Finding the biaxial strain in the (0001) plane that sets the volume per atom of BaZrB2O6 (R-3)

The question is at which biaxial strain in the (0001) plane the volume per atom of BaZrB2O6 (R-3) reaches 12.647 Å³, within 0.005 Å³. Calculations with PET-OMAD-S+D3(BJ) in UPET answer it. Runs are available only at -3, -2, -1 and 0 %.

Starting at 0 %, the calculation gives 12.736 Å³. The last result was too high. The next setting was chosen on the side indicated by a known effect. That effect is that stretching a crystal usually gives it more volume. With −1 %, the value is 12.692 Å³. A straight line through the last two results meets the target near −2.0 %. The run at −2 % gives 12.675 Å³. The last two runs, joined by a straight line, point to about −3.6 %. The next run is at −3 %, the nearest setting. It gives 12.645 Å³. The value 12.645 Å³ at −3 % lies within the tolerance. The target of 12.647 Å³ is reached.

Each run described above appears in the table below. The order is the order of computation.

```
strain (%)  volume per atom (Å³)
0                         12.736
−1                        12.692
−2                        12.675
−3                        12.645
```